The question here is at which biaxial strain in the (001) plane the volume per atom of Zr2CoNiSi4 (Pm) reaches 14.747 Å³, within 0.020 Å³. Calculations with PBEsol in VASP are used to answer it. Runs are possible at -0.75, 0, +0.75 and +1.5 % and at no other setting.

Starting at 0 %, the calculation gives 14.611 Å³. So far the result is too low. It is known that stretching a crystal usually gives it more volume, and this points to +1.5 % as the next setting. That run gives 14.879 Å³.

A linear estimate from the last two runs puts the target at about +0.76 %. We run the nearest available setting, +0.75 %, and get 14.744 Å³. This meets the tolerance, and no further runs are needed.